This experiment determines, with GFN1-xTB in tblite, the share of In replaced by Al at which Ga2In3P5 (I-4m2) has a mean nearest-neighbour distance within 0.004 Å of 2.425 Å. The available settings are limited to 0, 33.3, 66.7 and 100 %, and each run uses one of these.

The first run is made at 0 % and gives 2.486 Å. The first run used an end setting of the range and its result was too high, so only settings on one side remain. The next is 66.7 %, which gives 2.423 Å. The value is within the tolerance, which ends the search after two runs.